**Finding the share of P replaced by Bi that gives PtP2 (Pa-3) the wanted volume per atom**

Using PET-OMat-S in UPET, we look for the share of P replaced by Bi at which PtP2 (Pa-3) reaches a volume per atom of 21.937 Å³, allowing 0.500 Å³ either way. Runs can only be done at the following settings: 0, 25, 62.5, 75 and 100 %.

The first run, at 0 %, gives 15.813 Å³. With the first run at one end of the range and its value too low, the remaining choices all lie on one side. Running 62.5 % gives 22.221 Å³.

With that, the result is inside the tolerance and no further runs are needed. If we interpolate between the runs, the value would be exactly 21.937 Å³ at about 59.7 %.